**Finding a crystal with a chosen electron affinity among films with (001) faces**

The task is to pick, from 12 films with (001) faces, a crystal whose electron affinity is 5.2 eV, give or take 0.1 eV. Each candidate is calculated in turn with HSE06@PBE, using GPAW. These calculations did not relax the structures themselves. The structures had already been relaxed with PBE.

Before we begin, it helps to look at the band gap of each candidate. The values come from earlier calculations and are shown below.

```
candidate,crystal structure,film,band gap (eV)
AlGaO3(001),C2/m,11.2 Å,3.124
SnSe2(001),Fd-3m,11.1 Å,0.887
BaI2(001),Pnma,5.4 Å,5.202
Ge(001),P4_32_12,"8.9 Å, H-capped",1.801
HfSnO4(001),P2/c,7.9 Å,3.831
Ba2HfO4(001),I4/mmm,20.4 Å,4.077
PbF2(001),Pnma,11.7 Å,5.653
SiGe(001),Pmma,"22.4 Å, H-capped",1.284
Si(001),diamond,"5.5 Å, H-capped",2.732
SnS2(001),Fd-3m,7.9 Å,1.825
Si2Ge(001),C2/m,"3.8 Å, H-capped",2.712
BaS(001),rock salt,16.1 Å,3.016
```

Earlier calculations on films with (001) faces show a trend that guides our choice: crystals of this kind with a larger band gap mostly have a smaller electron affinity.

Our first choice is BaI2(001), and the calculation gives 2.2 eV.

Too low, so next comes SnS2(001) with a smaller band gap of 1.825 eV, giving 4.8 eV.

A linear estimate from the last two results suggests a band gap of about 1.305 eV. Among the crystals still left, SiGe(001) is nearest, at 1.284 eV. Its result is 3.6 eV.

Here the rule of thumb fails: SiGe(001) takes us away from the target. The band gap is a useful guide, but not the only thing that counts. We go on to the next step. Since the value is too low, a crystal with a smaller band gap is chosen next. This is SnSe2(001), with 0.887 eV, and it gives 5.3 eV.

This falls within the tolerance, so the search is complete after four runs, and this crystal is our answer.